Goal: find the pressure at which the maximum atomic spin moment of Fe2Ni5Ir (I4/mmm) is 2.768 μB, give or take 0.007 μB. The calculations are done with PBE+rVV10L in VASP. All geometries were relaxed with PBE beforehand. Only a fixed set of settings is available for runs, namely 0, 4, 8 and 16 GPa.

The first run, at 0 GPa, gives 2.898 μB. The first run already used the setting at one end of the range, and the result came out too high. That leaves only the settings on one side, so the next run uses 4 GPa, which gives 2.865 μB. A linear estimate from the last two runs gives about 15.8 GPa. The nearest setting we can use is 16 GPa, and it gives 2.764 μB. This is close enough to the target of 2.768 μB, which ends the search after three runs.

Below is the complete run log for this search, in the order the runs were made.

```
pressure (GPa)  max. spin moment of an atom (μB)
0                                          2.898
4                                          2.865
16                                         2.764
```